Which pressure gives ZnSiN2 (R3m) a mean nearest-neighbour distance of 1.753 Å, within 0.001 Å? We answer this with PET-OMAD-S+D3(BJ) calculations in UPET. We treat the settings as a discrete list: 0, 3, 6 and 9 GPa. A run at any value outside this list is not possible.

At 0 GPa, our first run yields 1.772 Å. The last value is too high, and pressure usually brings the atoms closer together. So we step to 3 GPa, where the calculation returns 1.765 Å. A straight line through the last two runs reaches the target at about 8.1 GPa. The nearest available setting is 9 GPa, which gives 1.753 Å. That value lies close enough to the target, 1.753 Å, and we stop after three runs.

Here are all the runs from this section, in the order we carried them out.

| pressure (GPa) | mean nearest-neighbour distance (Å) |
|---|---|
| 0 | 1.772 |
| 3 | 1.765 |
| 9 | 1.753 |